## Screening crystals of three elements for a specified formation energy

Aim: to find which of 14 crystals of three elements has a formation energy of -1.34 eV/atom, within 0.09 eV/atom. The formation energy is calculated with r2SCAN in the unnamed code, one candidate at a time.

Values of mean nearest-neighbour distance from earlier calculations are given for all candidates in the table below.

| candidate | mean nearest-neighbour distance (Å) |
|---|---|
| AlBO3 (R-3c) | 1.487 |
| HfVN2 (Pmmn) | 2.137 |
| ZrVN2 (Pmm2) | 2.163 |
| ZnTe2O5 (Pbcn) | 1.913 |
| Sc4AlN5 (I4/m) | 2.159 |
| Lu3Sc5Te (P-62m) | 3.105 |
| NbBi2O6 (Pbca) | 2.083 |
| CsCu3S2 (C2/m) | 2.470 |
| GeSn3S8 (C2) | 2.331 |
| Na3SbSe4 (I-43m) | 2.711 |
| GaAl3N4 (Amm2) | 1.877 |
| Sr2MnO3 (Immm) | 2.137 |
| LaCuO2 (P6_3/mmc) | 1.958 |
| Ga3InP4 (P3m1) | 2.384 |

Earlier work on crystals of three elements shows that a larger mean nearest-neighbour distance is mostly found together with a higher formation energy, and this is used to direct the search.

The search starts with ZnTe2O5, which gives -1.21 eV/atom.

Since the value lies above the target, GaAl3N4 is chosen for its smaller mean nearest-neighbour distance of 1.877 Å. Its result is -1.35 eV/atom.

The result matches the target of -1.34 eV/atom, so this crystal is the one looked for, found after two runs.